# Selecting among crystals that contain aluminium by bulk modulus

Which of 9 crystals that contain aluminium has a bulk modulus of 207.7 GPa, within 5.0 GPa? The bulk modulus is determined for one candidate at a time with Quantum ESPRESSO using PBEsol.

For each of the candidates, the formation energy has already been calculated in earlier work, and these values are collected in the table below.

\begin{tabular}{lr}
\hline
candidate & formation energy (eV/atom) \\
\hline
ZnAl4CdO8 (F-43m) & -2.588 \\
ZnAl2O4 (spinel) & -2.702 \\
YAlN2 (R-3m) & -1.401 \\
Al2SbP (R-3m) & -0.167 \\
LaAlO3 (cubic perovskite) & -3.417 \\
CaAl2Si2 (P-3m1) & -0.310 \\
Al3As2P (Imm2) & -0.481 \\
ScAlPd2 (Heusler) & -0.961 \\
Al2CS (P-4m2) & -0.535 \\
\hline
\end{tabular}

Earlier results for crystals that contain aluminium point to a common trend: where the formation energy is higher, the bulk modulus is mostly lower. This relation guided the choice of candidates.

The first calculation, for Al3As2P, returns 77.0 GPa. Because the last value is too low, ZnAl2O4 is chosen next for its lower formation energy of -2.702 eV/atom, yielding 203.3 GPa. This value matches the target of 207.7 GPa within the tolerance, so this crystal is the one sought.